# Searching among crystals of space group R3m for a chosen formation energy

The target is a formation energy of -0.22 eV/atom, with a tolerance of 0.03 eV/atom, and the candidates are 11 crystals of space group R3m. Their formation energy is calculated one by one with PBE+D3(BJ) in Quantum ESPRESSO. The table below lists the candidates together with their mean atomic mass, which is already known.

```
candidate   mean atomic mass (u)
ZnGeN2                      41.5
LiPNF                       17.7
GaAsTeSe2                   86.0
BiSb3Te6                   134.0
ZnSnN2                      53.0
Tl2GePbTe2                 157.3
Ga3P3H2                     38.0
As2Te2Se                    96.8
Al2SeS                      41.2
BiSb3S6                     76.7
BiSb3Se6                   104.8
```

Earlier results for crystals of space group R3m indicate that a higher mean atomic mass mostly goes together with a higher formation energy. The choice of candidates was based on this. For ZnGeN2, the first candidate, the formation energy is -0.09 eV/atom. As this is above the target, the next candidate is LiPNF, whose mean atomic mass of 17.7 u is lower. Its calculation yields -1.23 eV/atom. The last two results define a straight line that reaches the target at a mean atomic mass of about 38.8 u. Of the candidates not yet calculated, Ga3P3H2 (38.0 u) is closest, and its result is -0.21 eV/atom. This value meets the target within the tolerance, so this crystal is the one being looked for.